## Search over biaxial strain in the (111) plane for a target volume per atom in TiCoSb (half-Heusler)

Using PET-OMAD-S in UPET 0.3.1, the biaxial strain in the (111) plane is varied until the volume per atom of TiCoSb (half-Heusler) lies within 0.030 Å³ of 16.051 Å³. Runs are possible at -3, -2, -1 and 0 % only, so the answer has to be one of these settings.

At 0 %, the first run yields 16.412 Å³.

It is known that stretching a crystal usually gives it more volume. With the current value too high, this points to -2 %, and the result there is 16.041 Å³.

Here the target of 16.051 Å³ is met within the tolerance, after two runs in total.

Exactly 16.051 Å³ would, by interpolation between the runs, correspond to about -1.95 %.